ZnS (zinc blende): the pressure at which a target volume per atom is reached

The volume per atom of ZnS (zinc blende) is to be brought to 19.46 Å³, within 0.10 Å³, by choice of the pressure. Runs at several settings are calculated with PBEsol in the unnamed plane-wave code. Only the settings -1, 0, 0.9, 2.1, 4.5, 9, 15, 22.5 and 30 GPa can be used for the runs.

The first run is made at 0 GPa, and 19.22 Å³ is obtained. It is known that pressure lowers the volume per atom. With the current value too low, the search was therefore moved to -1 GPa, which gave 19.46 Å³. This result is accepted, as it falls within the tolerance of the target. The search required two runs.